### Finding the biaxial strain in the (0001) plane that gives ReSnSeS3 (P3m1) a chosen density

The aim is to set the biaxial strain in the (0001) plane so that ReSnSeS3 (P3m1) reaches a density of 6.48 g/cm³, to within 0.01 g/cm³. Calculations with PBE+D3(BJ) in the unnamed plane-wave code are used for this. The available settings are -1.5, -0.75, 0, +0.75 and +1.5 %. No others can be run.

To begin, we take 0 %. This yields 6.55 g/cm³. So far the value is too high. Since stretching a crystal usually lowers its density, the search moves to +0.75 %. The result is 6.48 g/cm³. The target is met, so the search finishes.